Selection by minimum direct gap among sheets that contain tellurium

Which of 14 sheets that contain tellurium has a minimum direct gap of 0.963 eV, within 0.030 eV? To answer this, the minimum direct gap is computed for each candidate in turn, with rVV10 in VASP 6.6.1.

The candidates and their mean nearest-neighbour distances, taken from earlier calculations, are as follows.

| candidate | form | mean nearest-neighbour distance (Å) |
|---|---|---|
| MoTe2 | single layer | 2.768 |
| SiTe2 | single layer | 2.559 |
| MoTeSe | 2 layers | 2.646 |
| GeSb2Te3Se | single layer | 2.971 |
| WTe2 | 2 layers | 2.773 |
| GeBi2Te4 | 2 layers | 3.076 |
| SnSb2Te2Se2 | single layer | 2.982 |
| Bi2Te3 | single layer | 3.153 |
| GeBi2Te2Se2 | single layer | 2.930 |
| WTeSe | single layer | 2.651 |
| SnSb2Te4 | 2 layers | 3.124 |
| GeBi2Te2S2 | 2 layers | 2.893 |
| SnAs2Te2Se2 | single layer | 2.850 |
| WMoTe3S | 2 layers | 2.603 |

Previous results for sheets that contain tellurium show mean nearest-neighbour distance and minimum direct gap varying in opposite directions in most cases, those with a larger mean nearest-neighbour distance having a smaller minimum direct gap. This was used to direct the search.

The first calculation, for MoTe2, yields a minimum direct gap of 1.032 eV.

The value exceeds the target. The next candidate therefore has a larger mean nearest-neighbour distance: WTe2, at 2.773 Å, which gives 0.948 eV.

As the result lies within the tolerance, the search ended with this crystal.